**Density of LaYAl2O6 (R32) as a function of strain along [0001] under uniaxial stress**

At what strain along [0001] under uniaxial stress does LaYAl2O6 (R32) have a density of 5.87 g/cm³, within 0.01 g/cm³? Calculations with PBE in Quantum ESPRESSO answer this. Calculations are available only at the following settings: -2.4, -1.6, -0.8 and 0 %.

The search begins at 0 %, with a result of 5.81 g/cm³. So far the result is too low, and stretching a crystal usually lowers its density. The search therefore moves to −1.6 %, which gives 5.87 g/cm³. With that, the result lies within the tolerance, and the search stops after two runs.